The question addressed is which of 11 crystals of three elements reaches an effective hole mass of 0.612 mₑ, within 0.060 mₑ. The effective hole mass is obtained candidate by candidate from r2SCAN+D3(BJ)-ATM calculations in the unnamed code.

The table below lists the minimum direct gap of the candidates, taken from earlier calculations.

| candidate | minimum direct gap (eV) |
|---|---|
| B6PN5 (Cm) | 2.358 |
| Ga5SbAs4 (Imm2) | 0.598 |
| Al2SbAs (P3m1) | 1.032 |
| GaTeCl (Pnnm) | 2.721 |
| H16Se2C11 (P-1) | 1.716 |
| Sc4InN5 (I4/mmm) | 0.599 |
| TiSiO4 (P-42_1m) | 2.035 |
| MgGeN2 (I-42d) | 3.240 |
| SrCa2As2 (P-3m1) | 2.295 |
| In7AsP6 (Cm) | 0.923 |
| GaAlSb2 (P3m1) | 0.560 |

In earlier results for crystals of three elements, the crystals with a larger minimum direct gap mostly also have a larger effective hole mass. The search makes use of this.

GaAlSb2 is calculated first. Its effective hole mass is 0.143 mₑ. The value is below the target. A larger minimum direct gap is therefore sought, and Al2SbAs (1.032 eV) is calculated next, giving 0.272 mₑ. According to a linear estimate based on the last two results, the target corresponds to a minimum direct gap of about 2.276 eV. SrCa2As2, at 2.295 eV, is the closest candidate remaining and gives 0.620 mₑ. This crystal therefore meets the target of 0.612 mₑ, and the search concludes after three runs.